Problem: 13 crystals of space group I-4m2 are candidates for a minimum direct gap of 0.926 eV, within 0.100 eV. We calculate them one by one with r2SCAN in VASP. Below, formation energy for each candidate, taken from earlier calculations.

| candidate | formation energy (eV/atom) |
|---|---|
| Ga2BP3 | -0.3065 |
| Ga2InSb2P | -0.2238 |
| RbMg2AsSe | -0.9111 |
| ScNbO4 | -3.3669 |
| Ga2CuPS2 | -0.6359 |
| Cd3TeS2 | -0.6869 |
| ScAl2N3 | -1.6453 |
| TaAlSiGeO8 | -2.7100 |
| KLiMgTe2 | -1.2202 |
| Be2Cd3TeS4 | -0.7569 |
| Zn5Se2S3 | -0.9206 |
| Si2Sn | 0.1508 |
| NbInO4 | -2.4678 |

Guide: in earlier results for crystals of space group I-4m2, the minimum direct gap is mostly smaller where the formation energy is higher.

First, Zn5Se2S3. Its minimum direct gap comes out as 2.245 eV. Since the value is too high, Si2Sn follows, its formation energy being higher at 0.1508 eV/atom. It yields 0.473 eV. By a straight line through the last two points, the target needs a formation energy near -0.1231 eV/atom. Ga2InSb2P, with -0.2238 eV/atom, is closest among the rest and yields 0.226 eV. The value for Ga2InSb2P is further off than before, against the rule of thumb. Formation energy is not all that matters, and the search continues. Since the value is too low, Be2Cd3TeS4 follows, its formation energy being lower at -0.7569 eV/atom. It yields 1.242 eV. A linear estimate places the target at about -0.5911 eV/atom in formation energy. Of the remaining crystals, Ga2CuPS2 (-0.6359 eV/atom) is nearest. Result: 0.782 eV. The result is below the target, so we move to a lower formation energy and take Cd3TeS2, at -0.6869 eV/atom. Result: 0.988 eV. Cd3TeS2 gives 0.988 eV, close enough to 0.926 eV. Six runs were needed.